The aim is to find, among 13 crystals that contain germanium, a crystal whose shear modulus is 124.65 GPa within 3.00 GPa. Each candidate is calculated in turn with MACE-MPA-0 in MACE. The formation energy of each candidate is known from earlier calculations. The values are listed below.

<table>
<tr><th>candidate</th><th>formation energy (eV/atom)</th></tr>
<tr><td>Si5Ge5C2 (Pm)</td><td>0.307</td></tr>
<tr><td>GePb3C2 (C222_1)</td><td>1.093</td></tr>
<tr><td>Ge7C (Amm2)</td><td>0.280</td></tr>
<tr><td>Pd3PtSi2Ge2 (Amm2)</td><td>-0.451</td></tr>
<tr><td>HfSiGe2O8 (C2/m)</td><td>-2.447</td></tr>
<tr><td>FeNi4Ir2Ge (P4/mmm)</td><td>-0.110</td></tr>
<tr><td>Ru4SiGe (Pmn2_1)</td><td>-0.242</td></tr>
<tr><td>ZrHfSiGe (P4/mmm)</td><td>-0.643</td></tr>
<tr><td>SiGe (NiAs type)</td><td>0.351</td></tr>
<tr><td>Zr3CoPd2Ge3 (Amm2)</td><td>-0.810</td></tr>
<tr><td>ZrTiSi3Ge (C2)</td><td>-0.479</td></tr>
<tr><td>Si4GeSn2CO16 (C2)</td><td>-2.169</td></tr>
<tr><td>Pd3PtSiGe3 (Pm)</td><td>-0.491</td></tr>
</table>

For crystals that contain germanium, earlier results link the formation energy to the shear modulus. Those with a higher formation energy mostly have a lower shear modulus. The search makes use of this trend.

Starting with Si5Ge5C2, the result is 38.44 GPa. Too low a result calls for a lower formation energy. The candidate Si4GeSn2CO16, at -2.169 eV/atom, gives 27.86 GPa. The result for Si4GeSn2CO16 moved away from the target, against the rule of thumb. The formation energy is therefore not all that counts. Since the value is too low, HfSiGe2O8 is taken next for its lower formation energy of -2.447 eV/atom. The result is 126.55 GPa. The search ends with HfSiGe2O8, whose value of 126.55 GPa meets the target. This required three runs.